## Finding the strain along [1-100] under uniaxial stress that gives NaAlO2 (R-3m) a chosen band gap

This search uses PBE+D3 in CP2K 2026.2 to find the strain along [1-100] under uniaxial stress at which NaAlO2 (R-3m) reaches a band gap of 5.010 eV within 0.004 eV. Keep in mind that the search is limited to the settings -1, -0.5, 0, +0.5 and +1 %, because runs can only be carried out at these.

At 0 %, the starting point, the calculation yields 5.042 eV. That is higher than we want. One run alone does not show which way the setting should change, so a second run follows at +1 %, giving 4.978 eV. The last two runs define a straight line, and it meets the target at about +0.50 %. Since +0.5 % is the nearest setting we can use, we run there and find 5.012 eV. This meets the target within the tolerance, and the search stops here. All together, three runs were made.